## Crystals that contain gallium screened by band gap

This search looks among 13 crystals that contain gallium for a band gap of 3.04 eV within 0.10 eV. Candidates are taken one by one, and each is calculated with PBE0 in VASP. The structures were not relaxed with the method used for these calculations. They come from an earlier relaxation with PBE.

We already have the mean atomic mass for each crystal, as follows.

```
candidate	structure	mean atomic mass (u)
Sc3GaIn2N6	R3	43.19
Al2Ga3N5	I-4m2	33.32
Sc2GaInN4	Cmmm	41.31
GaInBN3	P3m1	39.56
Ga3SbAs2	P3m1	80.13
Al2Ga7InAs10	Pm	70.30
GaN	zinc blende	41.87
GaInO3	R32	46.51
GaAlN2	P-4m2	31.18
ScGa2BP4	Pm	39.89
GaAgSeS	I2_12_12_1	72.16
Al3GaP4	P-43m	34.32
AlGaInP3	P3m1	50.74
```

Among crystals that contain gallium, a higher mean atomic mass has mostly gone with a smaller band gap in earlier results. This guides which candidate to try next.

The first candidate is ScGa2BP4, and its band gap comes out as 2.17 eV. This is too low, so we move to a crystal with a lower mean atomic mass: GaAlN2, with 31.18 u. It gives 4.68 eV. We next take Al3GaP4, whose mean atomic mass of 34.32 u is closest to the linear estimate of 36.87 u from the last two results. It gives 3.04 eV. With this result inside the tolerance, the search stops here, after three runs.